At which biaxial strain in the (001) plane does the band gap of ZnCdP2S6 (C2) reach 1.92 eV, within 0.02 eV? I answer this question with calculations using PBE+D3(BJ) in CP2K 2026.2. Calculations are available only at the following settings: -2, -1, 0, +1 and +2 %.

The first run, at +1 %, gives 1.80 eV.

The result falls short of the target. To learn which way to proceed, I ran a second calculation at -1 %, with the result 2.01 eV.

The straight line through the previous two results meets the target near -0.1 %. I chose 0 % as the closest setting and obtained 1.91 eV.

That is close enough to 1.92 eV, and the search is complete.